For Si5GeN8 (R-3m), the aim is a minimum direct gap of 2.485 eV within 0.005 eV. The pressure is varied, and each setting is calculated with PBE in GPAW. The available settings for this search are 0, 1.5, 3 and 6 GPa, so the answer has to be taken from these alone.

The first run, at 0 GPa, gives 2.394 eV.

The starting setting was at one end of the range, and the value it produced is too low. This leaves only settings on one side to try. We therefore continue with 1.5 GPa, which yields 2.418 eV.

Drawing a straight line through the two most recent points gives roughly 5.7 GPa for the target. The closest setting we can use is 6 GPa, and it yields 2.487 eV.

This is within the tolerance, and the search ends with three runs in total.

The table below lists all runs described above, in the order in which they were made.

```
pressure (GPa)  minimum direct gap (eV)
0                                 2.394
1.5                               2.418
6                                 2.487
```